### Search over share of Zn replaced by Mg for a target density of Zn5CdO6 (Cm)

To find out which share of Zn replaced by Mg brought the density of Zn5CdO6 (Cm) to 5.775 g/cm³ (within 0.100 g/cm³), I did a series of calculations in MACE 0.3.16 with MACE-MPA-0+D3(BJ). The set of settings open to calculation was 0, 20, 60, 80 and 100 %, and nothing else.

The first run, at 80 %, gave 4.082 g/cm³. This was too low. With only one result I could not tell which way to move, so the second run was at 20 %, giving 5.367 g/cm³.

Drawing a straight line through the last two results put the target at roughly 1 %, so I ran the closest available setting, 0 %. It gave 5.786 g/cm³. That was within the tolerance of the target, so the search stopped there.